For AlGaPN (P3m1), the aim is to find the biaxial strain in the (0001) plane at which the mean nearest-neighbour distance comes to 2.055 Å within 0.001 Å. Calculations with PET-OMAD-S+D3(BJ), carried out in UPET, settle the matter. Only the settings -2, -1, 0, +1 and +2 % are open to calculation, which means that the value in question has to be located within this fixed set.

We begin at 0 %, where the calculation gives 2.043 Å. It is known that stretching a crystal usually moves its atoms apart. With the current value too low, this fixes the side on which the search must continue, and the run with +1 % returned 2.049 Å.

The last two runs, joined by a straight line, suggest that the target is reached at about +2.0 %. We therefore take +2 %, the nearest setting, and obtain 2.055 Å. That is close enough to 2.055 Å, so no further run is needed.